**Identification of a crystal with a prescribed Debye temperature among crystals of space group R-3m that contain fluorine**

Calculations with PBEsol in VASP are used to find, among 11 crystals of space group R-3m that contain fluorine, a crystal whose Debye temperature equals 215.77 K to within 8.00 K. Only one candidate is calculated at a time. Earlier calculations provide the volume per atom of every candidate, as summarised in the table below.

| candidate | volume per atom (Å³) |
|---|---|
| SrPbF4 | 16.524 |
| BaCdF4 | 16.248 |
| YOF | 12.887 |
| BaSnF6 | 14.973 |
| RbYF4 | 16.692 |
| Cs2Cd2Br3F3 | 25.062 |
| NaYF4 | 13.739 |
| BaPbF6 | 15.832 |
| NaHF2 | 11.916 |
| KYF4 | 15.665 |
| CsYF4 | 17.968 |

Among crystals of space group R-3m that contain fluorine, earlier results indicate that the Debye temperature is mostly lower where the volume per atom is larger. This trend was used in selecting candidates.

The first candidate is BaSnF6, for which a Debye temperature of 283.77 K is obtained. Since the value is too high, the search moves to a larger volume per atom. For CsYF4, with 17.968 Å³, 296.00 K is obtained. The rule of thumb is not followed by CsYF4, whose result moved away from the target. Factors other than the volume per atom therefore play a role, and the search is continued. As the value exceeds the target, a candidate with a larger volume per atom is chosen, namely Cs2Cd2Br3F3 (25.062 Å³), which yields 219.93 K. This is within the tolerance of the target, 215.77 K, and this crystal is therefore identified as the one sought. The search ended after three runs.